Goal: a lattice parameter a of 3.1032 Å for MoB (I4_1/amd), within 0.0009 Å, by tuning the pressure. Calculations: r2SCAN+SOC in the unnamed code. For this, I am restricted to runs at 0, 2, 4 and 6 GPa.

At 0 GPa the result is 3.1157 Å. The current value is too high, and pressure usually shortens the lattice parameters. That points me to 4 GPa, which came out at 3.1031 Å. This is within tolerance, so the search ends after two runs.